Target: electron affinity of 2.74 eV (tolerance 0.07 eV). Candidates: 14 films that contain boron. Method: PBEsol, Quantum ESPRESSO 7.5, one candidate per run. The calculations use structures previously relaxed with PBE. Values of the band gap, known from earlier calculations, are:

| candidate | crystal structure | film | band gap (eV) |
|---|---|---|---|
| BP(110) | – | 10 Å, P at the surface | 0.42 |
| BN(11-20) | wurtzite | 5.1 Å | 3.85 |
| AlBN2(11-20) | R3m | 7.2 Å | 1.74 |
| Al5B5As8P2(11-20) | – | 9 Å, P at the surface | 0.35 |
| Al2BAs3(11-20) | P3m1 | 7.7 Å | 0.81 |
| BSb(110) | zinc blende | 7.5 Å | 0.17 |
| Al3B3SbN5(11-20) | – | 9 Å, Sb at the surface | 1.05 |
| B2AsN(010) | Cm | 8.4 Å | 0.81 |
| AlB2AsP2(11-20) | P3m1 | 7.0 Å | 0.71 |
| Al5B5Sb2As8(11-20) | – | 9 Å, Sb at the surface | 0.38 |
| B2SbP(11-20) | P3m1 | 8.7 Å | 0.35 |
| AlBAs2(11-20) | – | 9 Å, As at the surface | 0.39 |
| B2PN(11-20) | R3m | 5.8 Å | 1.12 |
| ScB2N3(110) | C2/m | 7.6 Å | 2.14 |

Earlier results for films that contain boron show that those with a larger band gap mostly have a smaller electron affinity. This guides the choice of candidates.

The first candidate is BP(110). Its electron affinity is 5.17 eV. This is too high, so a crystal with a larger band gap is next: BN(11-20), with 3.85 eV. It gives 2.77 eV. This crystal fits the search, which ends after two runs.